## Finding the share of O replaced by Se that gives Cu2O (Pn-3m) a chosen density

The aim here is to find the share of O replaced by Se at which the density of Cu2O (Pn-3m) comes to 5.91 g/cm³, within 0.06 g/cm³. Each step is a MACE-MPA-0+D3(BJ) calculation run in MACE. Since calculations could be done at 0, 25, 50, 75 and 100 % only, the question must be answered among these values.

The first run, at 100 %, gives 5.01 g/cm³. Too low at the outermost setting: the remaining candidates all lie on one side. Moving to 50 %, we obtain 5.69 g/cm³. A straight line through the last two runs reaches the target at about 34 %. The nearest available setting is 25 %, which gives 5.88 g/cm³. The result is therefore acceptable and no further runs are needed.